For 14 crystals of three elements, the question is which one has a band gap of 1.40 eV, give or take 0.20 eV. The band gap of each candidate is calculated in turn with LDA+U in SIESTA 5.4.2. For the crystal structures, a prior relaxation with PBEsol was used. For each candidate, the table gives the mean atomic mass, which is known beforehand.

```
candidate        mean atomic mass (u)
MnCuO2 (P-1)                    37.62
MgGeO3 (C2/c)                   28.99
SiC2O6 (C222)                   16.46
MgSiO3 (C2/c)                   20.08
Cu4SeO (P-43m)                  58.19
Hf3TiO8 (Amm2)                  59.28
BaMnO3 (P6_3cm)                 48.05
Ca3VSe4 (Pm-3m)                 60.88
HfTiO4 (P2_1)                   48.39
CaSO4 (Cmcm)                    22.69
Hf3SnO8 (Amm2)                  65.18
MnCO3 (R-3c)                    22.99
TiSi2O6 (C222)                  22.23
ZrHfO4 (R-3m)                   55.62
```

For crystals of three elements, earlier results suggest that the band gap is mostly smaller where the mean atomic mass is higher. Candidates are chosen with this in mind. First in line is TiSi2O6, with a band gap of 4.44 eV. Too high. The search turns to Cu4SeO, whose mean atomic mass of 58.19 u is higher, and finds 1.41 eV. This is the crystal that was looked for, so the search ends here.